Finding the pressure that gives InAu2 (P6_3/mmc) a target density

The aim of this search is to find the pressure at which the density of InAu2 (P6_3/mmc) reaches 15.836 g/cm³, within 0.080 g/cm³. Each run is an r2SCAN calculation in GPAW 26.7.0. Only the settings 0, 5, 10 and 15 GPa can be computed.

A first run is made at 15 GPa. It gives 16.221 g/cm³.

Because pressure raises the density, and the value so far is too high, the workflow moves to 10 GPa. This run gives 15.789 g/cm³.

The search is complete after two runs, because this value is within the tolerance.